This search covers 10 crystals with the spinel structure. The goal is a shear modulus of 36.14 GPa within 2.00 GPa, and we calculate candidates one at a time using PBE in SIESTA. We already have the mean nearest-neighbour distance for all candidates from earlier calculations. Here they are:

```
candidate  mean nearest-neighbour distance (Å)
Al2CdSe4                                 2.609
HgAl2Se4                                 2.610
Mg2SiO4                                  1.806
MgRh2O4                                  2.050
Rb2MoO4                                  2.115
Mg2SnO4                                  2.047
Cd2SnO4                                  2.122
Li2MoO4                                  1.901
MgIr2O4                                  2.076
Sc2CdO4                                  2.147
```

Past results for crystals with the spinel structure point the way: a larger mean nearest-neighbour distance has mostly come with a lower shear modulus, and the choice follows from that.

We start with MgIr2O4, which gives a shear modulus of 40.74 GPa. The result is too high, so the next mean nearest-neighbour distance should be larger. Cd2SnO4 has 2.122 Å. It gives 35.31 GPa. This is the crystal we were looking for, so the search stops here.